**InP (zinc blende): matching a target maximum zone-centre phonon frequency without LO shift by varying the biaxial strain in the (001) plane**

The task was to set the biaxial strain in the (001) plane so that InP (zinc blende) had a maximum zone-centre phonon frequency without LO shift of 329 cm⁻¹, within 1 cm⁻¹. Calculations with GFN1-xTB in tblite 0.8.0 answered it. The available settings were -2, -1, 0, +1 and +2 %. No others could be used.

A first run at 0 % came out at 332 cm⁻¹. The value lay above the target. One run could not tell us which way to move. At -2 %, we got 344 cm⁻¹. The result moved away from the target. A run at +1 %, on the other side, gave 329 cm⁻¹. This lay within the tolerance of the target, so we stopped.

The runs were as follows, in order.

```json
[
  {"strain (%)": 0, "max. phonon at Γ, no LO shift (cm⁻¹)": 332},
  {"strain (%)": -2, "max. phonon at Γ, no LO shift (cm⁻¹)": 344},
  {"strain (%)": 1, "max. phonon at Γ, no LO shift (cm⁻¹)": 329}
]
```